## Finding the biaxial strain in the (0001) plane at which MoSe2 (P6_3/mmc) reaches a target mean nearest-neighbour distance

This section seeks the biaxial strain in the (0001) plane that brings the mean nearest-neighbour distance of MoSe2 (P6_3/mmc) to 2.5358 Å, within 0.0010 Å. The calculations are done with PBE+D3(BJ) in GPAW. Within this work, runs are possible at -1.5, -0.75, 0, +0.75 and +1.5 % and at no other settings.

A first run is made at 0 % and gives 2.5256 Å. It is known that stretching a crystal usually moves its atoms apart. With the present value too low, the next run therefore uses +1.5 %, which yields 2.5357 Å. With this value inside the tolerance, the search is complete after two runs.